Screening crystals that contain lanthanum for a target formation energy

Which of 12 crystals that contain lanthanum has a formation energy of −2.748 eV/atom, within 0.060 eV/atom, is determined by calculating the formation energy of one candidate at a time with optPBE-vdW in VASP. The volume per atom of each candidate is known from earlier calculations and is listed below.

```json
[
  {"candidate": "LaAlAu2O4 (C2/m)", "volume per atom (Å³)": 15.41},
  {"candidate": "La2BiN (P4/nmm)", "volume per atom (Å³)": 28.13},
  {"candidate": "La2MnZnO6 (R-3)", "volume per atom (Å³)": 12.17},
  {"candidate": "LaInAu2O4 (C2/m)", "volume per atom (Å³)": 17.73},
  {"candidate": "La2BiTe (I4_1/amd)", "volume per atom (Å³)": 35.88},
  {"candidate": "La2AsN (P4/nmm)", "volume per atom (Å³)": 25.30},
  {"candidate": "LaScAu2O4 (C2/m)", "volume per atom (Å³)": 16.96},
  {"candidate": "La2PN (P4/nmm)", "volume per atom (Å³)": 24.47},
  {"candidate": "LaGaAu2O4 (C2/m)", "volume per atom (Å³)": 16.20},
  {"candidate": "La2MnCdO6 (R-3)", "volume per atom (Å³)": 13.35},
  {"candidate": "La2MnNiO6 (R-3)", "volume per atom (Å³)": 11.86},
  {"candidate": "CaLa2MnO6 (R-3)", "volume per atom (Å³)": 13.36}
]
```

The selection relies on a trend seen in earlier results for crystals that contain lanthanum: a larger volume per atom mostly accompanies a higher formation energy.

1. The first candidate is La2MnZnO6, with a calculated formation energy of −2.837 eV/atom.
2. With the value too low, the next choice is La2MnCdO6, whose volume per atom of 13.35 Å³ is larger. The calculation gives −2.718 eV/atom.

The value is within the tolerance of the target, so this is the crystal that was looked for, and two runs were needed.